My aim was to find a crystal among 10 crystals that contain nickel with a volume per atom of 11.320 Å³, allowing a deviation of 0.200 Å³. Each candidate was calculated separately with PBEsol in Quantum ESPRESSO 7.5. Since the mean atomic mass was already available for all candidates, I collected it in this table.

| candidate | mean atomic mass (u) |
|---|---|
| NiCN2 (P6_3/mmc) | 25 |
| NiAuPdGe (P3m1) | 109 |
| MnNi9PdPt (P4mm) | 74 |
| NiRh (R-3m) | 81 |
| NiIr3 (Cu3Au type) | 159 |
| KNiF3 (cubic perovskite) | 31 |
| NiMo (P4/mmm) | 77 |
| Ni3Ge (Cu3Au type) | 62 |
| Al3Ni5 (Cmmm) | 47 |
| FeCo2NiB4 (Pm) | 34 |

Earlier results for crystals that contain nickel show that those with a higher mean atomic mass mostly have a larger volume per atom. I used this to guide my choice.

The first candidate I calculated was Ni3Ge, and its volume per atom came out as 10.931 Å³.

This was too low, so I chose a crystal with a higher mean atomic mass next: MnNi9PdPt, whose mean atomic mass is 74 u. It gave 11.350 Å³.

So this is the crystal I was searching for, and I stopped at this point.